Finding the biaxial strain in the (110) plane that gives V (bcc) a chosen product of resistivity and mean free path

The question here is at which biaxial strain in the (110) plane the product of resistivity and mean free path of V (bcc) comes to 3.51 ×10⁻¹⁶ Ω m², to within 0.01 ×10⁻¹⁶ Ω m². Calculations with PBE in VASP are used to find it. Calculations can be run only at the settings -0.75, 0, +0.75 and +1.5 %.

A first run at 0 % gives a value of 3.48 ×10⁻¹⁶ Ω m².

The value is below the target. With only one run we cannot yet tell the direction, so we try +0.75 % next, which gives 3.51 ×10⁻¹⁶ Ω m².

This value is close enough to the target, so the search is finished.